## Search over biaxial strain in the (0001) plane for a target volume per atom in Cd2TeS (P3m1)

This report covers a search for the biaxial strain in the (0001) plane that gives Cd2TeS (P3m1) a volume per atom of 29.20 Å³ within 0.04 Å³, based on PBEsol calculations in SIESTA 5.4.2. Runs can only be made at the following settings: -0.75, 0, +0.75 and +1.5 %.

Starting at +0.75 %, the result is 29.66 Å³. The result so far is too high, and stretching a crystal usually gives it more volume. On that basis the search continues with 0 %, which returns 29.42 Å³. The last two runs, joined by a straight line, point to roughly −0.69 %. Run at −0.75 %: 29.18 Å³. That meets the target of 29.20 Å³ within the set tolerance, so no further runs are needed.

Below is the complete list of runs, in the order in which they were performed.

| strain (%) | volume per atom (Å³) |
|---|---|
| 0.75 | 29.66 |
| 0 | 29.42 |
| −0.75 | 29.18 |